**Adjusting the pressure to set the lattice parameter c of H4C8N (P-1)**

Let us ask at what pressure the lattice parameter c of H4C8N (P-1) equals 8.90 Å, allowing a tolerance of 0.01 Å. The answer comes from calculations with r2SCAN+D4, made in the unnamed code. We are restricted to the settings 0, 1, 2 and 3 GPa, since these are the only ones for which calculations can be run.

At 0 GPa, the starting point, the result is 9.03 Å.

The value so far is too high. Since pressure usually shortens the lattice parameters, the next setting lies on the side that corrects this, and it is 2 GPa. It gives 8.81 Å.

The last two runs, joined by a straight line, point to roughly 1.2 GPa. At 1 GPa, the nearest available setting, the result is 8.90 Å.

The target of 8.90 Å is thus met within the tolerance, and the search ends.

The following table summarizes the runs just described, listed in the order in which they were made.

| pressure (GPa) | c (Å) |
|---|---|
| 0 | 9.03 |
| 2 | 8.81 |
| 1 | 8.90 |